Here we search for the pressure that gives YB2 (P6/mmm) a maximum zone-centre phonon frequency without LO shift of 626.7 cm⁻¹, within 4.0 cm⁻¹, using PBEsol in VASP. Only the settings 0, 4, 8 and 12 GPa are available for runs.

The first run, at 8 GPa, gives 675.3 cm⁻¹.

The result lies above the target. A second run at 0 GPa shows which way to go: it gives 625.5 cm⁻¹.

This is within the tolerance, so the search stops here.